The task is to find, among 15 crystals of space group P6mm, a crystal with a volume per atom of 34.66 Å³, within 0.70 Å³. Each candidate is calculated in turn with PBE in the unnamed plane-wave code. Here are the candidates together with their known mean atomic mass.

\begin{tabular}{lr}
\hline
candidate & mean atomic mass (u) \\
\hline
Ge2BiO2 & 77.2 \\
Sn2Bi2Te & 156.6 \\
Hf2Pd2Se2Br2O3 & 85.1 \\
LaYN2 & 64.0 \\
GaInN & 66.2 \\
Be3TeSe2 & 52.1 \\
In3As & 104.8 \\
Ga3InAsP & 71.6 \\
Zn2CdSe3 & 80.0 \\
Sc2AlN2 & 29.0 \\
B6N & 11.3 \\
Ge & 72.6 \\
NaHf3NbBi3 & 159.8 \\
In3GeO2 & 74.8 \\
RbP2O5 & 28.4 \\
\hline
\end{tabular}

In earlier results for crystals of space group P6mm, mean atomic mass and volume per atom mostly rise together: a higher mean atomic mass tends to mean a larger volume per atom. The search begins with RbP2O5, which gives 18.29 Å³. Too low. We move to In3As, whose mean atomic mass is higher at 104.8 u, and get 33.64 Å³. The value falls short, so we look for a higher mean atomic mass. Sn2Bi2Te has 156.6 u and gives 34.55 Å³. That matches the target of 34.66 Å³, so this is the crystal we were looking for, found after three runs.